**Candidates for a target electron affinity among films that contain germanium**

Objective: identify which of 11 films that contain germanium has an electron affinity of 4.21 eV, within 0.08 eV. The electron affinity is calculated with PBEsol in GPAW, one candidate at a time.

Candidate mean nearest-neighbour distances from earlier calculations are tabulated below.

| candidate | crystal structure | film | mean nearest-neighbour distance (Å) |
|---|---|---|---|
| GeSnO4(100) | – | 10 Å, O at the surface | 1.913 |
| ZnGeN2(010) | Pna2_1 | 12.8 Å | 1.881 |
| Ca2GeSn(010) | Amm2 | 4.6 Å | 2.878 |
| HgGeSe2(100) | Pmn2_1 | 9.8 Å | 2.443 |
| Si2GeC(010) | Cm | 8.5 Å | 1.994 |
| Ca2Ge2Te3Se3(010) | Cm | 7.2 Å | 2.654 |
| CdGeN2(11-20) | P3m1 | 8.2 Å | 1.919 |
| CdGeP2(110) | I-42d | 10.1 Å | 2.361 |
| GeSe(11-20) | R3m | 11.7 Å | 2.580 |
| Si5Ge2C3(100) | C2 | 11.4 Å | 2.013 |
| Mg2Ge(111) | antifluorite | 3.7 Å | 2.716 |

Within films that contain germanium, earlier results link a larger mean nearest-neighbour distance to a smaller electron affinity in most cases. The selection relies on this.

Candidate 1: CdGeP2(110). Result: 4.49 eV.

The result is above the target, so the next candidate has a larger mean nearest-neighbour distance: HgGeSe2(100), at 2.443 Å. It gives 4.99 eV.

The result for HgGeSe2(100) moved away from the target, contrary to the rule of thumb. The mean nearest-neighbour distance is therefore not the only factor. The search continues. To bring the value down, a crystal with a larger mean nearest-neighbour distance is taken: Mg2Ge(111), at 2.716 Å. Its result is 2.89 eV.

By a linear estimate from the last two results, the target lies at a mean nearest-neighbour distance near 2.544 Å. GeSe(11-20), at 2.580 Å, is the closest remaining candidate and gives 4.25 eV.

This crystal is the one sought. The search is complete.